Here the task is to pick, out of 8 crystals of two elements, one whose basal-plane phonon-limited resistivity at 300 K is 6 μΩ cm, within 1 μΩ cm. Each candidate is run separately with r2SCAN in the unnamed code.

Earlier calculations give the Drude plasma energy of every candidate, listed below.

| candidate | structure | Drude plasma energy (eV) |
|---|---|---|
| MoSb | WC type | 4.3 |
| Cu2Sn | P4/nmm | 8.2 |
| Al5Ag | P4/mmm | 9.6 |
| Zr3C2 | P-3m1 | 3.4 |
| AgPd | WC type | 6.4 |
| InPd | CsCl type | 8.0 |
| TaN | P-62m | 3.3 |
| Al2Ru | P4/mmm | 6.5 |

The choice is guided by a trend seen in earlier results for crystals of two elements: a higher Drude plasma energy mostly goes with a lower basal-plane phonon-limited resistivity at 300 K.

Starting with TaN, the result is 11 μΩ cm. To bring the value down, MoSb is next, as its Drude plasma energy is higher (4.3 eV). The result is 24 μΩ cm. Against expectation, MoSb lands further from the target, which shows that Drude plasma energy isn't the only factor. Since the result is above the target, I picked Cu2Sn, with a higher Drude plasma energy of 8.2 eV, and got 6 μΩ cm. It falls within the tolerance, so the crystal has been found.